We want to know the share of Pb replaced by Cd for which the lattice parameter a of SnPb2S3 (P2_1/m) comes to 6.86 Å within 0.02 Å. Calculations with PBE, carried out in VASP 6.6.1, will tell us. The calculations in this exercise can only be run at the following settings: 0, 25, 50, 75 and 100 %.

At 50 %, where we start, the calculation gives 7.14 Å. The value lies above the target. Since one run does not show the direction, we try 0 % next, which gives 7.33 Å. The last step went the wrong way, so we try 75 %, on the other side, which gives 7.04 Å. The last step went in the right direction but not far enough, so we go on to 100 %, which gives 6.85 Å. The result is within the accepted tolerance, so we can stop.